The task: find the biaxial strain in the (110) plane at which La2NiO4 (I4/mmm) has a mean nearest-neighbour distance of 2.099 Å, give or take 0.003 Å. Each trial is a PBEsol calculation run in VASP 6.6.1. Only the settings -2.4, -1.2, 0, +1.2 and +2.4 % are open to us, so we work with these.

As a starting point we take 0 %, which gives 2.111 Å. With the result too high, we use a piece of physics: stretching a crystal usually moves its atoms apart. That puts the next setting at -1.2 %, and the calculation gives 2.097 Å. This meets the target of 2.099 Å within the tolerance, which took two runs in all. An interpolation between the runs shows that exactly 2.099 Å would come at about -1.03 %.